## Finding the share of K replaced by Rb at which KCl (rock salt) reaches a target entropy at 298 K

We sought the share of K replaced by Rb at which the entropy at 298 K of KCl (rock salt) reaches 46.98 J/(K·mol of atoms), within 0.30 J/(K·mol of atoms), using PET-OMAD-S calculations in UPET. Within this study, runs can be made at 0, 25, 50, 75 and 100 % and at no other setting.

Starting from 100 %, we obtain 47.92 J/(K·mol of atoms). 50 % was tried next, because the first run, made at the end of the range of settings, gave a value that was too high and left candidates on one side only. It gave 45.53 J/(K·mol of atoms).

A straight line through the last two runs reaches the target at about 80 %. The nearest available setting, 75 %, gives 46.87 J/(K·mol of atoms). This lies within the tolerance, and the search for 46.98 J/(K·mol of atoms) ended after three runs.

All calculations from this search appear in the following table, in the order in which they were run.

| share replaced (%) | entropy at 298 K (J/(K·mol of atoms)) |
|---|---|
| 100 | 47.92 |
| 50 | 45.53 |
| 75 | 46.87 |